This search goes through 12 crystals of the CsCl type looking for a density of states near the Fermi level of 0.274 states/eV per atom (tolerance 0.020 states/eV per atom). Each candidate is calculated on its own, using r2SCAN+D3(BJ) in GPAW. The table below gives the volume per atom of each candidate, taken from earlier calculations.

\begin{tabular}{lr}
\hline
candidate & volume per atom (Å³) \\
\hline
SrMg & 36.198 \\
InAg & 20.211 \\
SrCd & 32.082 \\
SrHg & 30.809 \\
LiMg & 19.648 \\
HgCl & 22.936 \\
BiI & 32.269 \\
GaAg & 16.899 \\
MgCu & 14.809 \\
LiIn & 18.568 \\
SrTl & 32.778 \\
LiAu & 14.546 \\
\hline
\end{tabular}

Earlier work on crystals of the CsCl type suggests a rule of thumb: where the volume per atom is larger, the density of states near the Fermi level is mostly higher too. We follow it here.

Run 1 is SrMg, and the density of states near the Fermi level comes out as 0.870 states/eV per atom.

The last result is above the target, so the search moves to a smaller volume per atom. GaAg, with 16.899 Å³, gives 0.346 states/eV per atom.

Too high, so we chose LiAu, with a smaller volume per atom of 14.546 Å³. It gives 0.224 states/eV per atom.

Going by a linear estimate, the target sits at a volume per atom of about 15.510 Å³. We ran MgCu (14.809 Å³), the closest left, and got 0.273 states/eV per atom.

This one fits 0.274 states/eV per atom within the tolerance, so the search ends here after four runs.